This search looks for the biaxial strain in the (001) plane at which the volume per atom of AlB7N8 (Cm) equals 6.840 Å³ within 0.020 Å³. Each run is a PBE calculation in VASP. In this workflow I am limited to the settings 0, +1, +2 and +3 %.

Starting at 0 %, I get 6.492 Å³. The value so far is too low. Since stretching a crystal usually gives it more volume, I moved to +1 %, which gave 6.603 Å³. A straight line through the last two runs reaches the target at about +3.1 %. The nearest available setting is +3 %, which gives 6.829 Å³. The search is complete after three runs, as the result falls within the tolerance.